## Finding the strain along [100] under uniaxial stress at which YSc2N3 (Immm) reaches a wanted maximum zone-centre phonon frequency without LO shift

Using SIESTA 5.4.2 with PBEsol, we search for the strain along [100] under uniaxial stress at which the maximum zone-centre phonon frequency without LO shift of YSc2N3 (Immm) equals 545 cm⁻¹, allowing 1 cm⁻¹. Runs can be performed at -0.5, 0, +0.5 and +1 %, but not at any intermediate setting.

The first calculation, at 0 %, yields 549 cm⁻¹.

That is above the target. A second run, at -0.5 %, gives 553 cm⁻¹ and shows the direction.

A linear estimate from the last two results points to about +0.50 %, so we run at +0.5 % and obtain 545 cm⁻¹.

This is within the tolerance, so the search ends here after three runs.

Here is the full list of runs, in the same order as they were made.

```
strain (%),"max. phonon at Γ, no LO shift (cm⁻¹)"
0,549
-0.5,553
0.5,545
```